Finding a crystal with a given band gap among crystals of space group C2/m that contain oxygen

Among 12 crystals of space group C2/m that contain oxygen, we look for one whose band gap equals 4.376 eV to within 0.200 eV. The band gap is calculated with LDA in CP2K 2026.2, one candidate after another. The geometries entering these calculations come from a prior relaxation with PBE. As a guide, the following table gives the known mean atomic mass of each candidate.

```
candidate   mean atomic mass (u)
MgTiCu2O4                   32.9
V6O13                       27.0
LaScO3                      46.4
Sc2Si2O7                    23.5
MgSiO3                      20.1
ScInO3                      41.6
LaInCu2O4                   55.6
CuAgO2                      50.9
Zn2As2O7                    35.7
InCu7O4                     52.0
Mg2Al3GaO8                  23.4
ScAlO3                      24.0
```

Our choice is guided by earlier results for crystals of space group C2/m that contain oxygen, in which a higher mean atomic mass mostly went along with a smaller band gap.

Our first choice is Mg2Al3GaO8, for which we obtain 3.624 eV. To raise the result, a candidate with a lower mean atomic mass is selected: MgSiO3 (20.1 u), giving 4.315 eV. That falls within the tolerance, so the search ends here with this crystal after two runs.